Among 10 crystals that contain thallium, one with a band gap of 5.5 eV, within 0.2 eV, is to be found. Candidates are calculated one at a time with HSE06@PBE in GPAW 26.7.0. Structures were relaxed beforehand with PBE, not with the method used here.

Listed below is the mean atomic mass of each candidate, known beforehand.

| candidate | mean atomic mass (u) |
|---|---|
| TlBiSe2 (R-3m) | 142.83 |
| KTlSnF6 (P3m1) | 52.91 |
| NaTlCl2 (R-3m) | 74.57 |
| GaTlTeSe (Amm2) | 120.17 |
| InTl2SbS4 (I-42m) | 96.70 |
| KTlF3 (Fm-3m) | 60.09 |
| CsTlBi2O4 (C2) | 102.41 |
| GaTlF4 (I-4m2) | 58.35 |
| TlCl (rock salt) | 119.91 |
| RbTlSnF6 (P3m1) | 58.06 |

Previous results for crystals that contain thallium indicate that a higher mean atomic mass mostly comes with a smaller band gap. Candidates were chosen with this in mind. A first calculation, for InTl2SbS4, gives 1.6 eV. To bring the result up, KTlSnF6 is calculated next, with a lower mean atomic mass of 52.91 u. It gives 6.0 eV. A linear estimate from the last two results places the target near a mean atomic mass of 57.89 u. The closest remaining candidate, RbTlSnF6 at 58.06 u, gives 6.2 eV. The rule of thumb fails for RbTlSnF6: its result lies further from the target. The mean atomic mass therefore does not decide alone. More candidates follow. Since the last value exceeds the target, a candidate with a higher mean atomic mass is chosen. KTlF3 (60.09 u) gives 2.8 eV. Below target, so the next candidate has a lower mean atomic mass: GaTlF4 at 58.35 u, giving 5.5 eV. The crystal sought has been found.